### Finding the share of Ge replaced by Si that gives Ge5Sn3 (Cm) the formation energy we want

Which share of Ge replaced by Si gives Ge5Sn3 (Cm) a formation energy of 0.204 eV/atom, to within 0.005 eV/atom? We find out by calculating with r2SCAN in VASP. We can only run calculations at 0, 40, 60, 80 and 100 %, so those are the settings we have to work with.

Our first try is at 0 %, and it comes out at 0.117 eV/atom. Starting at an end of the range, we get a value that is too low. That leaves one direction to search in. 60 % comes next and gives 0.192 eV/atom. We're heading the right way and need to go further, so we run 80 % and get 0.206 eV/atom. We are within the tolerance now, so we can stop. In total it takes three runs. Reading between the runs, we'd reach exactly 0.204 eV/atom at about 77.1 %.